This search goes through 9 crystals of space group R-3m that contain chlorine looking for a minimum direct gap of 4.09 eV (tolerance 0.10 eV). Each candidate is calculated on its own, using PBEsol in FLEUR. Structures come from an earlier relaxation with PBE.

We already have the mean atomic mass for all candidates, listed here:

| candidate | mean atomic mass (u) |
|---|---|
| CsNaCl2 | 56.7 |
| Ag2ICl | 94.5 |
| Sr2NCl | 56.2 |
| K2ICl | 60.1 |
| Na2ICl | 52.1 |
| Li2ICl | 44.1 |
| Na2BrCl | 40.3 |
| Li4BrCl3 | 26.8 |
| GePbCl4 | 70.3 |

The choice is guided by earlier results for crystals of space group R-3m that contain chlorine, where a higher mean atomic mass mostly came with a smaller minimum direct gap. Li2ICl goes first and gives 3.24 eV. That falls short. Trying a lower mean atomic mass with Li4BrCl3 (26.8 u) gives 4.86 eV. From a straight line through the last two results, we'd want a mean atomic mass near 35.0 u. Na2BrCl comes nearest (40.3 u) and gives 4.03 eV. That settles it: this is the crystal we were looking for.